Using PET-OMAD-S in UPET 0.3.1, I searched for the pressure that gives Cs3Sb (Fm-3m) a mean nearest-neighbour distance of 3.74 Å, within 0.01 Å. I can give results for 0, 0.5, 1, 1.5 and 2 GPa only, since these are the settings at which runs are possible.

I start at 0 GPa, which gives 3.90 Å. So far the result is too high, and pressure usually brings the atoms closer together. I therefore tried 0.5 GPa next and got 3.86 Å.

From a straight line through the last two points, the target should lie at about 2.00 GPa. The closest setting I can use is 2 GPa, and it gives 3.74 Å. It meets the target of 3.74 Å within the tolerance, so I made no further runs.